Screening sheets that contain selenium for a chosen value of the in-plane Young's modulus

Calculations with PET-MAD-S 1.6 in UPET are used, one candidate at a time, to find which of 9 sheets that contain selenium has an in-plane Young's modulus of 62 N/m to within 1 N/m. Values of the mean nearest-neighbour distance, known from earlier calculations, are collected below for all candidates.

| candidate | mean nearest-neighbour distance (Å) |
|---|---|
| NaGaSeS | 2.6113 |
| ZrSeS | 2.6135 |
| PtSe2 | 2.5208 |
| Hf3Se2S4 | 2.5718 |
| MoSe2 | 2.5317 |
| Al2SeS | 2.3854 |
| HfSe2 | 2.6703 |
| Ga2SeS | 2.4023 |
| In2SeS | 2.5906 |

Earlier results for sheets that contain selenium show that those with a larger mean nearest-neighbour distance mostly have a lower in-plane Young's modulus. This guides the choice among the candidates.

1. A first calculation for PtSe2 yields 64 N/m.
2. The result is too high, so the next candidate should have a larger mean nearest-neighbour distance: MoSe2, at 2.5317 Å, which gives 98 N/m.
3. With MoSe2, the result departs from the target rather than approaching it, so mean nearest-neighbour distance does not account for everything. The search proceeds. To bring the value down, the next candidate is HfSe2, whose mean nearest-neighbour distance is larger at 2.6703 Å. The result is 62 N/m.

Here the tolerance is met, and this crystal is the one that was looked for.